# Tuning the mean nearest-neighbour distance of Ba3SrZr2O8 (Amm2) by strain along [001] under uniaxial stress

We looked for the strain along [001] under uniaxial stress at which Ba3SrZr2O8 (Amm2) has a mean nearest-neighbour distance of 2.275 Å, to within 0.003 Å, using SevenNet-l3i5 in SevenNet 0.13.0. Only the settings -1.5, 0, +1.5 and +3 % were available for the runs.

At −1.5 %, the first calculation gave 2.244 Å. Because stretching a crystal usually moves its atoms apart and the last result was too low, the next setting followed directly: +1.5 %. Its run gave 2.277 Å.

With that, the target was met and the search was closed. An interpolation between the runs gave about +1.32 % as the setting for exactly 2.275 Å.